At which biaxial strain in the (0001) plane does the strain normal to the plane of MgZn2O3 (P3m1) come to 1.391 %, within 0.400 %? We answer this with rigid-ion Morse calculations in LAMMPS. The available settings are -2.4, -1.2, +1.2 and +2.4 %. No others can be used.

We start at −2.4 %. The result is 3.060 %. The value so far is too high. We know that a crystal that is stretched in a plane usually gets thinner across it. The next setting is therefore +1.2 %. It gives −1.881 %. Draw a straight line through the last two points. It meets the target near −1.2 %. At −1.2 %, the closest setting, we get 1.623 %. That lies within the tolerance. The search took three runs.